**Searching films that contain indium for a wanted surface energy**

This entry follows a search through 9 films that contain indium for a surface energy of 0.954 J/m², within 0.020 J/m². Each candidate is calculated in turn with PBE, using Quantum ESPRESSO.

The mean nearest-neighbour distance of every candidate is already known from earlier calculations:

```
candidate         crystal structure    film  mean nearest-neighbour distance (Å)
In3Sb2P(11-20)                 P3m1   6.8 Å                                2.719
InAg3(100)                   I4/mmm   6.3 Å                                2.937
AlInBi2(11-20)                 R-3m   8.5 Å                                2.961
Sc2AlInN4(11-20)               P3m1   6.9 Å                                1.981
In2O3(10-11)                   R-3c   6.9 Å                                2.127
In4Au(110)                     Ccce   5.7 Å                                2.837
VInO4(010)                     P2/c  17.2 Å                                1.831
Ga4InAs5(11-20)                 R3m   4.1 Å                                2.454
GaInSb2(11-20)                  R3m   9.1 Å                                2.730
```

Since earlier results for films that contain indium show a larger mean nearest-neighbour distance mostly going with a lower surface energy, the search follows that pattern when choosing candidates. A first calculation for GaInSb2(11-20) gives a surface energy of 0.351 J/m². Too low. We move to a smaller mean nearest-neighbour distance and try Sc2AlInN4(11-20) (1.981 Å), which gives 1.335 J/m². Since that is too high, we pick Ga4InAs5(11-20), whose mean nearest-neighbour distance is larger at 2.454 Å. Its result is 0.393 J/m². Drawing a straight line through the last two points, the target should sit near a mean nearest-neighbour distance of 2.172 Å. In2O3(10-11) is nearest among those left, with 2.127 Å, and comes out at 0.810 J/m². This search comes up empty. The results from four runs and the selection rule put the wanted mean nearest-neighbour distance between 1.981 Å and 2.127 Å, and no remaining candidate has a value in that span. For reference, the closest was In2O3(10-11) at 0.810 J/m².